A search among crystals of two elements for a chosen density

The task: among 10 crystals of two elements, find one with a density of 3.5 g/cm³, within 0.5 g/cm³. Each candidate is calculated in turn with r2SCAN in VASP 6.6.1.

Each candidate comes with a known mean atomic mass:

| candidate | structure | mean atomic mass (u) |
|---|---|---|
| Ti5S8 | C2/m | 38.1 |
| Sn9C | I-4 | 108.0 |
| Si3Sn2 | Cm | 64.3 |
| SiGe3 | R3m | 61.5 |
| TiIn | CsCl type | 81.3 |
| GaMo | P2_13 | 82.8 |
| Ni3Si | Cu3Au type | 51.0 |
| HfSi2 | fluorite | 78.2 |
| TaW6 | R-3 | 183.4 |
| W5Mo | C2/m | 169.2 |

For crystals of two elements, earlier results help. When the mean atomic mass is higher, the density is mostly higher as well. The choice follows this trend.

We start with HfSi2. The result is 6.4 g/cm³. Too high. We move to a lower mean atomic mass and pick Ni3Si (51.0 u). The result is 8.1 g/cm³. For Ni3Si, the value went the wrong way. So mean atomic mass alone does not decide the result. We continue. To lower the result, the search moves to a lower mean atomic mass, choosing Ti5S8 (38.1 u). Its result is 3.5 g/cm³. The result matches 3.5 g/cm³ within the tolerance. The search among the crystals stops here.